Our target is an in-plane stress of -6.019 GPa for Ba2ZrTiO6 (P4/mmm), within 1.000 GPa, and the setting to vary is the biaxial strain in the (001) plane. Each run is a rigid-ion Morse calculation in LAMMPS 22 Jul 2025. Any answer has to come from a short list, since runs are available at -3, -1.5, +1.5 and +3 % and nowhere in between.

A first calculation at -3 % comes out at -11.870 GPa.

So far the value is too low. Since more stretching needs more tensile stress, the next setting to try is +1.5 %, which gives 4.552 GPa.

On a straight line through the last two points, the target falls at about -1.4 %. The closest setting we can use is -1.5 %, and it yields -5.420 GPa.

Close enough to the target of -6.019 GPa, that result ends the search.

For reference, all the runs are gathered in the table that follows, in the order they were made.

\begin{tabular}{lr}
\hline
strain (\%) & in-plane stress (GPa) \\
\hline
-3 & -11.870 \\
1.5 & 4.552 \\
-1.5 & -5.420 \\
\hline
\end{tabular}